The task is to find the share of Gd replaced by In at which GdScO3 (P-3m1) has a volume per atom of 12.12 Å³, within 0.04 Å³. I use MACE-MPA-0 calculations in MACE for it. I can run the calculations at 0, 25, 50, 75 and 100 % and at no other settings.

I start at 25 % and get 12.66 Å³. The value is too high. With only one run I cannot tell the direction, so I try 0 % next and get 12.85 Å³. A straight line through the last two runs reaches the target at about 96 %. The nearest setting available is 100 %, and it gives 12.13 Å³. So 100 % does it, with 12.13 Å³, after three runs.